Screening films that contain selenium for a target surface energy

Which of 8 films that contain selenium has a surface energy of 0.467 J/m², within 0.010 J/m²? We calculated the surface energy with PET-MAD-S 1.6+D3(BJ) in UPET 0.3.1, one candidate at a time.

Earlier calculations provide the mean nearest-neighbour distance for all candidates, as summarised below.

| candidate | crystal structure | film | mean nearest-neighbour distance (Å) |
|---|---|---|---|
| Sc2SeC(11-20) | P3m1 | 5.7 Å | 2.1908 |
| Bi2SeO2(101) | I4/mmm | 3.7 Å | 2.2702 |
| Zn3SeS2(010) | Imm2 | 11.6 Å | 2.3048 |
| Al2SeS(100) | Pmn2_1 | 5.6 Å | 2.2560 |
| Cd3Hg2SeS4(100) | I-4m2 | 4.2 Å | 2.4743 |
| CdSe(11-20) | wurtzite | 6.5 Å | 2.5907 |
| ZnInAsSe(11-20) | R3m | 8.3 Å | 2.4655 |
| Zn4TeSeS2(010) | Cm | 6.1 Å | 2.3346 |

For films that contain selenium, earlier results indicate that the surface energy is mostly lower where the mean nearest-neighbour distance is larger. The search made use of this relation.

The search started with Sc2SeC(11-20), whose surface energy comes out as 0.958 J/m².

As the result exceeds the target, we turned to a crystal with a larger mean nearest-neighbour distance, namely CdSe(11-20) (2.5907 Å), which yields 0.470 J/m².

As this value matches the target within the tolerance, the search ends with this crystal, after two runs in total.